# Search for a specified band gap in crystals of space group Pm that contain nitrogen

This section identifies which of 14 crystals of space group Pm that contain nitrogen reaches a band gap of 1.89 eV to within 0.09 eV. Each candidate is calculated in turn with HSE06@PBE in GPAW. The calculations start from structures previously relaxed with r2SCAN. The table below gives the known mean atomic mass for every candidate.

```
candidate    mean atomic mass (u)
Al3Ga2InN6                  34.94
Si3Ge2SnN8                  32.88
Si3Ge2CN8                   25.26
Zn6WMoN8                    49.01
Si3Sn3N8                    39.46
Al3Ga2In3N8                 42.31
Zr2As3S12N                  44.77
ZnAl2GeN4                   31.00
Al2Ga3InN6                  38.50
YGaIn2N4                    55.54
Ge2SiN4                     32.77
Ge5SnN8                     42.42
Ga7BN8                      38.18
HfSi3Ge2N8                  37.15
```

For crystals of space group Pm that contain nitrogen, earlier results indicate that the band gap is mostly smaller where the mean atomic mass is higher. This trend guides the search.

As the first candidate, YGaIn2N4 has a band gap of 1.65 eV. Since the result falls short of the target, the next candidate has a lower mean atomic mass. This is Zr2As3S12N (44.77 u), which gives 1.83 eV. This matches the target of 1.89 eV, so the search ends with this crystal.